The question to be answered is at which biaxial strain in the (0001) plane the mean nearest-neighbour distance of In6SbAs2P3 (P31m) reaches 2.608 Å, within 0.002 Å. It is answered by calculations with PBE in the unnamed plane-wave code. The settings at which a calculation may be performed are restricted to -2, -1, 0, +1 and +2 %.

The search is begun at 0 %, where 2.628 Å is found.

It is known that stretching a crystal usually moves its atoms apart. With the current value too high, the setting is therefore moved to −2 %, and 2.608 Å is obtained. This is within the tolerance, and the search is ended.